## Memo: transverse speed of sound requirement and candidate selection among crystals that contain platinum

Question: which of 11 crystals that contain platinum has a transverse speed of sound of 1.955 km/s, within 0.030 km/s? The transverse speed of sound is calculated for one candidate at a time with SevenNet-0 in SevenNet 0.13.0. The mean atomic mass of every candidate is already known and is listed below.

```
candidate          mean atomic mass (u)
CoNi2Pt (Pmm2)                       93
YFeNiPt3 (P-6m2)                    131
CoNi2Pt (P2/m)                       93
PtPb3Te2Se2 (Pm)                    154
Ni2Pt2Si3Ge (Pm)                     83
NiPtSi (I-4m2)                       94
Nb3Pt2Mo3 (R32)                     120
NbV5Pt2 (P-4m2)                      92
Ni6Pt2Si7Ge (Pm)                     63
PdPt2RuGe4 (Pm)                     111
Al4AgPtRu2 (R-3m)                    77
```

For crystals that contain platinum, earlier results link a higher mean atomic mass to a lower transverse speed of sound in most cases. The choice of candidates follows that trend.

The first candidate is PdPt2RuGe4, and its transverse speed of sound comes out as 1.531 km/s. With the result too low, the search moves to Ni2Pt2Si3Ge, whose mean atomic mass is 83 u, a lower value. It yields 1.864 km/s. A straight line through the last two results puts the target at a mean atomic mass of about 75 u. Of the remaining candidates, Al4AgPtRu2 comes nearest (77 u), and it gives 1.950 km/s. That matches the target of 1.955 km/s, and the search ends after three runs.